Which biaxial strain in the (001) plane gives LaIrGe3 (I4mm) the wanted mean nearest-neighbour distance

Runs with r2SCAN in VASP were used to locate the biaxial strain in the (001) plane at which the mean nearest-neighbour distance of LaIrGe3 (I4mm) equals 2.5855 Å to within 0.0010 Å. Calculations can only be done at -1, 0, +1 and +2 %.

The first run, at 0 %, gives 2.5957 Å. So far the value is too high. The next setting follows from the fact that stretching a crystal usually moves its atoms apart, which points to -1 %. Its result is 2.5853 Å. This is close enough to 2.5855 Å, and the search ends after two runs.